This part of the data set asks at which biaxial strain in the (10-10) plane the mean nearest-neighbour distance of ZnS (wurtzite) reaches 2.3303 Å, within 0.0006 Å. The answer comes from calculations with Stillinger-Weber in LAMMPS. The data set contains runs for -1, 0, +1 and +2 %, and for no other settings.

The first setting tried is +2 %, and the result is 2.3427 Å. The current value is too high, and stretching a crystal usually moves its atoms apart. The search therefore moves to 0 %, which gives 2.3409 Å.

That moved toward the target without reaching it. Going further, to -1 %, gives 2.3306 Å. This meets the target of 2.3303 Å within the tolerance. The search took three runs in total.